# Which of the crystals that contain carbon meets a target density

Here we search 13 crystals that contain carbon for a density of 6.9 g/cm³, to within 0.3 g/cm³. Each candidate is calculated in turn with PBEsol, using VASP.

The mean atomic mass of each candidate is already known and is listed below.

\begin{tabular}{lrr}
\hline
candidate & structure & mean atomic mass (u) \\
\hline
Li3AgC2O6 & P1 & 21 \\
Ti3CN2 & C2/m & 31 \\
Hf4TaNb2C7 & Cm & 83 \\
Nb3GeSnC3 & Pm & 63 \\
PbCN2 & R-3m & 62 \\
SiPbC2 & P3m1 & 65 \\
Ta4Ru2C3N3 & P-62m & 84 \\
Si3GeC4 & Pm & 26 \\
Cs4CuRhC4 & P-3m1 & 75 \\
Zr2CN & R-3m & 52 \\
Zr2Hf3C4N & R3m & 78 \\
Ti2TaSi3C6 & P3m1 & 36 \\
GeSn2Pb4C & Pm & 144 \\
\hline
\end{tabular}

Previous results for crystals that contain carbon point to a simple pattern. Where the mean atomic mass is higher, the density is mostly higher as well, and the search follows that.

First up is Ti2TaSi3C6, which gives 5.1 g/cm³.

Too low, so the next pick has a higher mean atomic mass. That is Zr2CN, at 52 u, and it comes out at 7.0 g/cm³.

This crystal meets the target, so the search is done.